The task is to find the pressure at which ScInO3 (R32) has a minimum direct gap of 3.34 eV. A result within 0.01 eV counts. We use optB88-vdW in SIESTA. Before these calculations, each structure was relaxed with PBEsol. We can only run the calculation at a fixed set of settings. These are 0, 2, 4, 6 and 8 GPa.

Run one, at 0 GPa, gives 3.19 eV. We started at the extreme setting. The value was too low. So we can only move in one direction, and 4 GPa comes next. It gives 3.30 eV. Fit a straight line to the last two points. The target falls at roughly 5.5 GPa. So we run at 6 GPa, the nearest setting. We get 3.34 eV. That meets the tolerance. No further runs are needed.

All runs are collected in the following table. They appear in the order in which they were done.

```
pressure (GPa)  minimum direct gap (eV)
0                                  3.19
4                                  3.30
6                                  3.34
```